Which of 12 crystals of space group Amm2 has a transverse speed of sound of 3.33 km/s, within 0.07 km/s? The transverse speed of sound was calculated for one candidate at a time with PET-OMat-S in UPET. Each candidate is listed below together with its known mean atomic mass.

```
candidate	mean atomic mass (u)
Al3InSbAs2P	62
Al4PN3	23
Cu4Hg2GeSnS8	69
Zr2TeSe	97
Co5Pd	67
Ta2W3CN4	98
CuAuPt4Sn2	160
Fe8Te6SeS	83
Ti3CoPd2Ge3	70
Al5CoNi2PtRu	61
Si5GeSn2	56
Al2NiCu2Ag3	70
```

Among crystals of space group Amm2, a higher mean atomic mass has in earlier results mostly gone together with a lower transverse speed of sound, and the search makes use of this.

The first candidate is Ti3CoPd2Ge3, whose transverse speed of sound comes out as 2.86 km/s. As the result falls short of the target, the search moves to a lower mean atomic mass. The next candidate, Si5GeSn2 (56 u), yields 3.29 km/s. Since the value is within the tolerance, this crystal is identified as the one sought, and no further candidates need to be examined.